Tuning the density of Ta2SiGe4Pb (P-42m) by varying the biaxial strain in the (001) plane

For Ta2SiGe4Pb (P-42m), find the biaxial strain in the (001) plane that gives a density of 6.809 g/cm³, within 0.009 g/cm³. Method PBE, program GPAW. The settings are limited to -2, -1, 0, +1 and +2 %.

Beginning at 0 %: 6.890 g/cm³. Value too high. Because stretching a crystal usually lowers its density, the search moves to +2 %. Result: 6.811 g/cm³. The target of 6.809 g/cm³ is met within tolerance, so the search stops here.